Search among crystals of three elements for a target longitudinal speed of sound

Target: a longitudinal speed of sound of 4.23 km/s, within 0.10 km/s. Candidates: 12 crystals of three elements. Each is calculated in turn with PBEsol in the unnamed plane-wave code. For each candidate, the mean nearest-neighbour distance was calculated earlier. The table below collects these values.

\begin{tabular}{lrr}
\hline
candidate & structure & mean nearest-neighbour distance (Å) \\
\hline
RhIrMo6 & P-4m2 & 2.538 \\
RuMoGe & P-6m2 & 2.551 \\
GaAlP2 & P3m1 & 2.360 \\
CuPtMo6 & Pm-3 & 2.497 \\
In2TeSe & P4/mmm & 2.997 \\
AlB2Sb3 & C222\_1 & 2.344 \\
ZrNb3N4 & P-6m2 & 2.196 \\
RuWSi & half-Heusler & 2.499 \\
ThLa3Zn2 & Fmm2 & 3.011 \\
In5Sb4As & R3m & 2.764 \\
ZnHgS2 & P3m1 & 2.384 \\
Hf3Si3N8 & R3 & 1.803 \\
\hline
\end{tabular}

Among crystals of three elements, a larger mean nearest-neighbour distance mostly goes with a lower longitudinal speed of sound. Earlier results show this. The search uses it as a guide.

1. Run 1: GaAlP2. Result: 6.79 km/s.
2. The last result is too high. A crystal with a larger mean nearest-neighbour distance is next. This is In2TeSe, with a mean nearest-neighbour distance of 2.997 Å. It gives 3.54 km/s.
3. A straight line through the last two results puts the target at a mean nearest-neighbour distance of about 2.862 Å. Among those left, In5Sb4As comes nearest, at 2.764 Å. It gives 3.59 km/s.
4. Too low. The next pick is RuMoGe, whose mean nearest-neighbour distance is smaller, at 2.551 Å. It gives 6.12 km/s.

After four runs, the search is closed without a result. By the guiding rule and the values obtained, the wanted crystal should have a mean nearest-neighbour distance between 2.551 Å and 2.764 Å. No remaining candidate has a mean nearest-neighbour distance in that range. The nearest value came from In5Sb4As, at 3.59 km/s.